Which of 11 crystals of three elements has a band gap of 2.49 eV, within 0.20 eV? To answer this, the band gap of one candidate after another is calculated with GLLB-SC in GPAW 26.7.0. All crystals were first relaxed with r2SCAN+D3(BJ), and the calculations were then performed on the relaxed structures.

The mean atomic mass of each candidate is known beforehand and appears in the table below.

```
candidate         mean atomic mass (u)
HfSeS (P2_1/m)                      97
InCuBr4 (C2/m)                      83
Zn3CdCl8 (R-3m)                     49
B2PN (P-6m2)                        17
As2TeS2 (I4_1md)                    68
HgSnSe2 (R3m)                      119
AlBN2 (Pmm2)                        16
W2TeS3 (C2/m)                       99
SiPCl (Cc)                          32
CaH2O2 (P-3m1)                      15
Mo2Se3S (P2/m)                      77
```

Among crystals of three elements, a higher mean atomic mass has mostly gone together with a smaller band gap in earlier results, and the search uses this as a guide.

The first calculation, for W2TeS3, yields a band gap of 1.08 eV.

Since the last result is too low, Mo2Se3S is chosen next for its lower mean atomic mass of 77 u. The calculation gives 1.26 eV.

The value is below the target. The next candidate therefore has a lower mean atomic mass: As2TeS2, at 68 u, gives 2.40 eV.

The result falls within the tolerance, so this crystal is the one sought, found after three runs.